Using PBEsol in Quantum ESPRESSO, we looked for the biaxial strain in the (100) plane at which the volume per atom of Cs2CdPbBr6 (P4/mmm) comes to 36.017 Å³, allowing a deviation of 0.100 Å³. Calculations are available only at -1.5, 0, +1.5 and +3 %, so the answer is limited to these settings.

At 0 %, the starting point, the result is 36.913 Å³. So far the result is too high. Because stretching a crystal usually gives it more volume, the search continued with -1.5 % and obtained 36.024 Å³. The result falls within the tolerance, so no further runs are needed. In total the search took two runs.